Which of 13 crystals that contain arsenic has a density of states near the Fermi level of 0.35 states/eV per atom, within a tolerance of 0.01 states/eV per atom? To answer this, the density of states near the Fermi level is computed for each candidate in turn with PBE+D3(BJ) in CP2K.

Previous calculations have established the mean nearest-neighbour distance of each candidate, and these values are summarized in the table.

```
candidate    structure  mean nearest-neighbour distance (Å)
Ag4AsF            R-3m                                2.492
Hg2AsF            P3m1                                2.513
Ga2AsN             R3m                                2.107
AlSb2As3         I-4m2                                2.612
ZnPbAsI           Pmm2                                2.604
Cu2AsCl           P3m1                                2.274
Ga3Sb2As4P         R3m                                2.505
GaAs         rock salt                                2.663
InBBiAs            R3m                                2.302
InBAsN             R3m                                1.842
Al2GaAsN2         P3m1                                2.020
GaInAsN            R3m                                2.147
Al3Ga2BiAs4        R3m                                2.489
```

Among crystals that contain arsenic, previous calculations indicate that a larger mean nearest-neighbour distance generally accompanies a higher density of states near the Fermi level. The search is directed accordingly.

The first candidate is Ga2AsN, and its density of states near the Fermi level comes out at 0.13 states/eV per atom.

Since the value falls short of the target, the search turns to a crystal with a larger mean nearest-neighbour distance, namely Ag4AsF (2.492 Å). The result is 0.18 states/eV per atom.

Because this value is below the target, the next calculation concerns GaAs, whose mean nearest-neighbour distance is larger, at 2.663 Å. It returns 0.55 states/eV per atom.

According to a straight line through the two most recent results, the target corresponds to a mean nearest-neighbour distance of about 2.571 Å. The candidate closest to this value is ZnPbAsI, with 2.604 Å, and it produces 0.35 states/eV per atom.

The value lies within the tolerance of the target, and the crystal sought has been identified after four runs.